**Screening of films that contain nickel for surface energy**

Calculations with PBEsol in GPAW 26.7.0 are used to search 14 films that contain nickel for a surface energy of 2.10 J/m², within 0.06 J/m². One candidate is calculated at a time. Values of the mean nearest-neighbour distance from earlier calculations are available for all candidates and are tabulated below.

| candidate | crystal structure | film | mean nearest-neighbour distance (Å) |
|---|---|---|---|
| MnNi3(111) | Cu3Au type | 4.0 Å | 2.42 |
| HfNiSiGe(100) | Pmn2_1 | 5.8 Å | 2.46 |
| NiAu3(111) | Cu3Au type | 9.2 Å | 2.73 |
| TiNiGe(100) | Pnma | 6.2 Å | 2.35 |
| TiNiSi2(100) | Pmn2_1 | 3.8 Å | 2.36 |
| MnNiTe2(10-10) | P-3m1 | 3.5 Å | 2.62 |
| Fe3Co2Ni(110) | P4/mmm | 4.0 Å | 2.35 |
| NiCu(110) | P4/mmm | 10.5 Å | 2.44 |
| ZnAl4Ni(100) | I422 | 12.1 Å | 2.45 |
| NiGe(110) | Pnma | 8.7 Å | 2.29 |
| CoNi(11-20) | R-3m | 4.9 Å | 2.37 |
| Al3CoNi2(110) | P4/mmm | 8.0 Å | 2.42 |
| CoNiSiGe(001) | P2_1/m | 5.8 Å | 2.28 |
| NiCuAgSn(110) | F-43m | 4.4 Å | 2.58 |

Among films that contain nickel, a larger mean nearest-neighbour distance has in earlier results mostly gone with a lower surface energy. The choice of candidates is guided accordingly.

The first candidate is TiNiGe(100), whose surface energy comes out as 2.47 J/m². Since the result exceeds the target, the next candidate should have a larger mean nearest-neighbour distance. This is MnNi3(111) (2.42 Å), which gives 2.39 J/m². A straight line through the last two results puts the target at a mean nearest-neighbour distance of about 2.67 Å. Of the remaining candidates, MnNiTe2(10-10) comes nearest (2.62 Å), and it gives 0.58 J/m². A linear estimate from the last two results places the target near a mean nearest-neighbour distance of 2.45 Å. The closest remaining candidate is ZnAl4Ni(100), at 2.45 Å. Its result is 1.32 J/m². With the result too low, a candidate with a smaller mean nearest-neighbour distance is selected, namely NiCu(110) at 2.44 Å. It yields 2.27 J/m². Outcome: the target of 2.10 J/m² was not reached. Taken together with the guiding rule, the results so far place the wanted mean nearest-neighbour distance between 2.44 Å and 2.45 Å. No candidate not yet tried has a value in that interval, and the search has accordingly been stopped. The closest value obtained was 2.27 J/m², for NiCu(110).